## A search among crystals with the cubic perovskite structure that contain chlorine for a given band gap

Calculations with r2SCAN in the unnamed code, one candidate at a time, are to find which of 8 crystals with the cubic perovskite structure that contain chlorine has a band gap of 5.2 eV within 0.1 eV. For each candidate the volume per atom is known from earlier calculations and appears in the following table.

```
candidate  volume per atom (Å³)
ZnTlCl3                   23.63
AgWCl3                    21.94
NaCdCl3                   27.59
KZnCl3                    23.53
NaZnCl3                   22.94
HfPdCl3                   22.35
NaSnCl3                   33.79
KSrCl3                    35.81
```

Earlier results for crystals with the cubic perovskite structure that contain chlorine show that those with a larger volume per atom mostly have a larger band gap. The choice of candidate follows this rule.

The calculation for NaCdCl3, taken first, yields 2.6 eV. Since the result is too low, KSrCl3 is taken next, with its larger volume per atom of 35.81 Å³. It gives 5.2 eV. The crystal sought is thus found, its value meeting the target of 5.2 eV within the tolerance.